Here we search among 10 films with (010) faces that contain nitrogen for one with an ionisation energy of 5.8 eV, within 0.1 eV. Each candidate is calculated in turn with r2SCAN in the unnamed code. From earlier calculations, the band gap of each candidate is already known, and the table below lists these values.

| candidate | crystal structure | film | band gap (eV) |
|---|---|---|---|
| Lu2YN3(010) | Immm | 9.6 Å | 0.458 |
| AlGa4InN6(010) | Cm | 9.8 Å | 2.100 |
| Sc4AlGaN6(010) | C2/m | 9.2 Å | 1.401 |
| YCN(010) | C2/m | 7.4 Å | 0.482 |
| Mg2ZnSi3N6(010) | Cm | 13.8 Å | 1.568 |
| Ga3AsN2(010) | Cmc2_1 | 8.9 Å | 1.539 |
| ScAl3Ga2N6(010) | C2/m | 13.4 Å | 0.839 |
| AlBN2(010) | Pmc2_1 | 15.1 Å | 2.540 |
| ScAlN2(010) | Pna2_1 | 3.4 Å | 2.493 |
| Sc4AlInN6(010) | C2/m | 14.0 Å | 0.932 |

Within films with (010) faces that contain nitrogen, earlier results show the band gaps and ionisation energies mostly rising together, with a larger band gap usually meaning a higher ionisation energy. This is what guides our choice.

Starting with Lu2YN3(010), we get 3.2 eV.

The value is too low. AlGa4InN6(010) has a larger band gap, namely 2.100 eV, so it comes next, giving 6.2 eV.

The value is too high. Mg2ZnSi3N6(010) has a smaller band gap, namely 1.568 eV, so it comes next, giving 4.6 eV.

No untried candidate has a band gap between 1.568 eV and 2.100 eV, which is where the results so far and the search rule place the wanted crystal. The search therefore closes here, after three runs, with AlGa4InN6(010)'s 6.2 eV as the closest result.